Problem: at which biaxial strain in the (001) plane does the birefringence of BaO (rock salt) reach 0.001, within 0.003? Calculations with r2SCAN in the unnamed plane-wave code answer this. The setting must be one of -2.4, -1.2, 0, +1.2 and +2.4 %, as no other runs are possible.

To begin, +2.4 % is tried, giving 0.026. At the outermost setting the value was already too high. The remaining settings therefore all lie on one side, and +1.2 % comes next, giving 0.013.

Drawing a straight line through the last two results puts the target at about +0.1 %, so 0 % is run next and gives 0.000. The search therefore ends here, after three runs, with a result close enough to 0.001.